The task is to pick from 12 crystals of two elements the one whose shear modulus is 33.62 GPa, to within 5.00 GPa. Each candidate in turn is calculated with rSCAN, using VASP 6.6.1. From earlier calculations, the candidates have these volumes per atom:

```
candidate,structure,volume per atom (Å³)
BaTe,rock salt,44.50
SiGe,zinc blende,21.42
SnC,zinc blende,16.06
TiPd3,Cu3Au type,14.76
BaO,rock salt,21.20
HfN,rock salt,11.44
ZrAs,rock salt,20.27
VN,rock salt,8.60
CaO,rock salt,13.78
GaSb,zinc blende,28.86
AlN,wurtzite,10.34
HfRu,CsCl type,16.73
```

In crystals of two elements, a larger volume per atom tends to come with a lower shear modulus. Earlier results show this, and it steers the next pick.

ZrAs is tried first. Its shear modulus is 68.61 GPa.

We need to come down, so we choose GaSb, whose volume per atom is larger, at 28.86 Å³. This gives 36.84 GPa.

This is the crystal we looked for.